One of 11 crystals that contain tellurium is to be found whose minimum direct gap is 0.381 eV, to within 0.050 eV. r2SCAN calculations in GPAW 26.7.0 treat one candidate at a time. The crystal structures were relaxed beforehand with r2SCAN+D3(BJ). Each candidate's mean atomic mass, known in advance, is given below.

```
candidate    structure  mean atomic mass (u)
As2Te3            C2/m                106.53
WMoTeSe3          P3m1                107.38
Al8Te4Se3S        P3m1                 62.20
Al2Ga6TeSe7       P3m1                 72.04
Ga2TeSe          P-3m1                 86.50
WTeS            P6_3mc                114.50
Al2TeSe           P3m1                 65.13
Al8Te2Se3S3         Cm                 50.26
GaInTeSe           R3m                 97.78
GaTlTeSe           R3m                120.17
In2TeSe          P-6m2                109.05
```

In earlier results for crystals that contain tellurium, mean atomic masses and minimum direct gaps mostly move in opposite directions. A higher mean atomic mass thus suggests a smaller minimum direct gap. The search starts with GaTlTeSe, which gives 0.302 eV. The result is below the target. A lower mean atomic mass is needed, so In2TeSe (109.05 u) comes next and gives 0.399 eV. That is the crystal we were looking for, found after two runs.